**Biaxial strain in the (001) plane required for a target strain normal to the plane in ZrHfTi2O8 (Pmmm)**

For ZrHfTi2O8 (Pmmm), the biaxial strain in the (001) plane that gives a strain normal to the plane of 0.42 % within 0.08 % is determined with r2SCAN, using the unnamed code. The available settings are limited to -2, -1, +1 and +2 %.

The search is started at +2 %, where -0.76 % is obtained.
Because a crystal that is stretched in a plane usually gets thinner across it, and the value so far is too low, the search was moved to +1 %. A value of -0.38 % was found.
A straight-line estimate through the last two points gives about -1.1 %. The nearest available setting is -1 %, and it yields 0.39 %.
The target of 0.42 % is thereby met within the tolerance. No further runs are needed.